Si4SnC5 (P3m1) and its volume per atom: a scan of biaxial strain in the (0001) plane

To find the biaxial strain in the (0001) plane giving Si4SnC5 (P3m1) a volume per atom of 11.403 Å³ (tolerance 0.040 Å³), a series of PBE calculations was carried out in GPAW 26.7.0. Calculations are available only at -3.6, -2.4, -1.2 and 0 %.

The search begins at −3.6 %, which gives 10.916 Å³. At this stage the result is too low. It is known that stretching a crystal usually gives it more volume, so the search moved to −2.4 %, which gave 11.155 Å³. A linear estimate from the last two runs puts the target at roughly −1.2 %. The closest setting available is −1.2 %, and it gives 11.397 Å³. That is close enough to the target of 11.403 Å³, and the search stops after three runs.